The question is which of 12 crystals of space group P-4m2 has a transverse speed of sound within 0.08 km/s of 3.71 km/s. PBEsol calculations in VASP 6.6.1 are done for one candidate at a time. The table lists the mean atomic mass of the candidates, which is already available.

| candidate | mean atomic mass (u) |
|---|---|
| MgScInC2 | 41.6 |
| LiAgSnN2 | 52.3 |
| Zn2TeSe | 84.3 |
| Hf2Ni2GeSn | 111.0 |
| Cd2TeSe | 107.8 |
| Hg2TeSe | 151.9 |
| GaIn3N4 | 58.8 |
| Ge3Pb | 106.3 |
| Sc2NiPdSb2 | 83.1 |
| NbSi3C4 | 28.2 |
| Al3InP4 | 40.0 |
| Co2BrN | 52.9 |

For crystals of space group P-4m2, earlier results indicate that the transverse speed of sound is mostly lower when the mean atomic mass is higher. This rule guided the next choice.

The first candidate is Co2BrN, with a transverse speed of sound of 1.80 km/s.

Too low a value calls for a lower mean atomic mass. The next candidate, NbSi3C4 with 28.2 u, gives 4.76 km/s.

From the last two results, a linear estimate gives roughly 37.0 u for the mean atomic mass. The candidate left that comes nearest is Al3InP4 (40.0 u). It gives 3.68 km/s.

With this result the search is complete: this crystal is the one required.